**Setting the lattice parameter a of NbCo2 (P6_3/mmc) through the pressure**

The lattice parameter a of NbCo2 (P6_3/mmc) is to be brought to 4.66 Å, within 0.01 Å. The required pressure is found by runs with r2SCAN, done in VASP. No settings other than 0, 5, 10 and 20 GPa can be used for the runs.

First, 0 GPa is tried. It gives 4.72 Å. 5 GPa is chosen next. The reason is that the current value is too high and pressure usually shortens the lattice parameters. The run at 5 GPa gives 4.69 Å. By a linear estimate, about 10.0 GPa is needed. This is rounded to 10 GPa. There, 4.66 Å is obtained. This lies within the tolerance of the target. The search is finished after three runs.

The following table shows all runs described so far. Earlier runs are placed first.

```
pressure (GPa)  a (Å)
0                4.72
5                4.69
10               4.66
```